Calculations with PBEsol in VASP, done for one candidate at a time, are used to find which of 11 crystals that contain cerium has a net spin moment per atom of 0.123 μB, within 0.008 μB. Listed below is the volume per atom for each candidate, as found in earlier calculations.

```
candidate	structure	volume per atom (Å³)
LaCeMg2	Heusler	28.5
CeCoSi	P4/nmm	17.4
KCeIrO4	I4mm	13.3
Ce2AlFeO6	Fm-3m	10.4
SrCeH6	R-3m	9.9
CeB6	Pm-3m	9.8
LaCeH6	R-3m	10.0
CeCdPd	P-62m	21.8
CeLuO3	P3m1	13.6
CeAg2Si2	I4/mmm	18.4
CeY2H9	P-3m1	8.7
```

For crystals that contain cerium, earlier results point to a trend: a larger volume per atom mostly comes with a larger net spin moment per atom. The choice of candidates follows it.

Starting with CeCdPd, the calculation gives 0.186 μB.

The next candidate, CeAg2Si2, has a smaller volume per atom (18.4 Å³), as the last result was too high. It gives 0.119 μB.

With this crystal found, the search is complete after two runs.